At which share of Ga replaced by In does the density of GaP (zinc blende) come to 4.661 g/cm³, within 0.030 g/cm³? Calculations with PBEsol in SIESTA answer this. Runs are available only at the following settings: 0, 25, 50, 75 and 100 %.

At 0 %, the starting point, the result is 4.082 g/cm³.

Since the first value, taken at one end of the available settings, was too low, the remaining candidates all lie on a single side. Next comes 25 %, and it gives 4.272 g/cm³.

Drawing a straight line through the last two results puts the target near 76 %. The closest setting on offer is 75 %, and it gives 4.570 g/cm³.

A straight line through the last two runs reaches the target at about 90 %. The nearest available setting is 100 %, which gives 4.682 g/cm³.

That falls within the tolerance, which completes the search in four runs.

Each run described above appears in the table below, in the order in which it was carried out.

| share replaced (%) | density (g/cm³) |
|---|---|
| 0 | 4.082 |
| 25 | 4.272 |
| 75 | 4.570 |
| 100 | 4.682 |